Using UPET with PET-OMat-S, we determined which strain along [010] under uniaxial stress brings the density of Zr2HfCN2 (C2) to 8.90 g/cm³, allowing a deviation of 0.01 g/cm³. Runs are available at 0, +1.2, +2.4 and +3.6 % and at no other settings.

Starting at +1.2 %, we obtain 8.97 g/cm³. The current value is too high. As stretching a crystal usually lowers its density, the appropriate next setting is +3.6 %, and this yields 8.86 g/cm³. The last two values, joined by a straight line, point to about +2.7 %. Since +2.4 % is the closest available setting, it was used next and gives 8.92 g/cm³. Neither +2.4 % nor +3.6 %, which are neighbours among the available settings, gives a result within the tolerance, although the target of 8.90 g/cm³ lies between the two. The closer is +2.4 %, at 8.92 g/cm³. A straight-line estimate between the two results places the target at approximately +2.8 %.